# Ge2BiSbS5 (single layer): reaching a target band gap by varying the biaxial strain in its plane

Target: a band gap of 0.751 eV for Ge2BiSbS5 (single layer), within 0.010 eV. The biaxial strain in its plane is varied. Runs use r2SCAN in VASP 6.6.1. Runs are available only at 0, +0.75, +1.5 and +2.25 %.

Starting at 0 % gives 0.833 eV. First run: extreme setting, value too high. Remaining settings lie on one side. Run at +1.5 % gives 0.680 eV. By a straight line through the last two results, the target lies near +0.80 %. So the next run is at +0.75 %. It gives 0.755 eV. This is within the tolerance. The search ends.